The task: among 9 crystals of four elements, find one whose minimum direct gap is 6.44 eV, within 0.20 eV. We run PBE0 in Quantum ESPRESSO for one crystal at a time. We did not relax the structures with the same method. That step was done with PBEsol. The table below gives the known mean atomic mass of each candidate.

<table>
<tr><th>candidate</th><th>mean atomic mass (u)</th></tr>
<tr><td>Ba2HfTiO6 (P4/mmm)</td><td>59.70</td></tr>
<tr><td>MgBeHgS3 (P3m1)</td><td>55.01</td></tr>
<tr><td>MgZnHgS3 (P3m1)</td><td>64.41</td></tr>
<tr><td>Ba2LiBrO6 (Fm-3m)</td><td>45.75</td></tr>
<tr><td>LaScAl2O6 (R32)</td><td>33.38</td></tr>
<tr><td>LaLuAl2O6 (R32)</td><td>46.38</td></tr>
<tr><td>Y2ScAlO6 (R-3)</td><td>34.57</td></tr>
<tr><td>MgCdHgS3 (P3m1)</td><td>72.25</td></tr>
<tr><td>BaCaTi2O6 (Fm-3m)</td><td>36.91</td></tr>
</table>

Earlier results for crystals of four elements show that those with a higher mean atomic mass mostly have a smaller minimum direct gap. We use this to guide the choice.

The first candidate is BaCaTi2O6. Its minimum direct gap comes out as 4.05 eV. That is too low. So next we pick a crystal with a lower mean atomic mass: LaScAl2O6, at 33.38 u. It gives 6.40 eV. This is the crystal we were looking for.